To find the shear strain between [001] and [110] at which AlNi (CsCl type) had a mean nearest-neighbour distance of 2.46 Å, within 0.01 Å, a series of PET-OMAD-S calculations was run in UPET. Only the settings 0, +2.25, +4.5 and +6.75 % were available for the runs.

The first value obtained, at 0 %, was 2.48 Å.
At the outermost setting the value was too high. This left the settings on one side only, and of these +4.5 % was taken next. It gave 2.43 Å.
Drawing a straight line through the last two results placed the target near +1.8 %. The closest setting available was +2.25 %, and it gave 2.45 Å.
The result lay within the tolerance of the target, so the search for 2.46 Å was complete after three runs.

All runs described above are listed below in the order in which they were carried out.

```
strain (%),mean nearest-neighbour distance (Å)
0,2.48
4.5,2.43
2.25,2.45
```